The question is at which strain along [100] under uniaxial stress the minimum direct gap of Ge2SeS (P2_1/m) reaches 1.71 eV, within 0.01 eV. It is answered by calculations with GLLB-SC in GPAW 26.7.0. The crystal structures had previously been relaxed with rev-vdW-DF2. At settings other than -2.4, -1.6, -0.8 and 0 %, no runs could be done.

A first run is made at 0 %. It gives 1.80 eV.

The value from the first run is too high, and that run used the extreme setting. Accordingly, the search continues on the one remaining side with -0.8 %, which gives 1.77 eV.

Drawing a straight line through the two most recent results gives an estimate of about -2.40 %. At the nearest available setting, -2.4 %, the value is 1.72 eV.

The deviation from the target is now within the tolerance, and the search is concluded.